**Crystals that contain tungsten with a prescribed longitudinal speed of sound**

Which of 11 crystals that contain tungsten has a longitudinal speed of sound of 5.59 km/s, within 0.09 km/s? Candidates are calculated one after another with PET-OMat-S in UPET 0.3.1.

Below, the candidates appear with their mean atomic mass, which is known in advance.

\begin{tabular}{lrr}
\hline
candidate & structure & mean atomic mass (u) \\
\hline
Ta3WMo3 & R3m & 145 \\
WMo7N8 & C2/m & 60 \\
CoIr3W2 & R-3m & 167 \\
CrW3Mo2N6 & R3 & 73 \\
NiPtW2 & Pmm2 & 155 \\
RuWSi & half-Heusler & 104 \\
W3Si5Ge & Cm & 85 \\
TiV3W8 & P-4m2 & 139 \\
IrRuWMo & Pmmm & 143 \\
Ta3Nb2WC6 & P-62m & 82 \\
ZrTiW2Si4 & Pmm2 & 77 \\
\hline
\end{tabular}

For crystals that contain tungsten, earlier results show that the longitudinal speed of sound is mostly lower where the mean atomic mass is higher. This rule guides which candidate comes next.

1. The first candidate is WMo7N8, with a longitudinal speed of sound of 7.94 km/s.
2. With the result too high, Ta3WMo3 is chosen for its higher mean atomic mass of 145 u. It returns 4.90 km/s.
3. With the result too low, RuWSi is chosen for its lower mean atomic mass of 104 u. It returns 5.62 km/s.

With this result, the crystal sought has been found, and the search stops after three runs.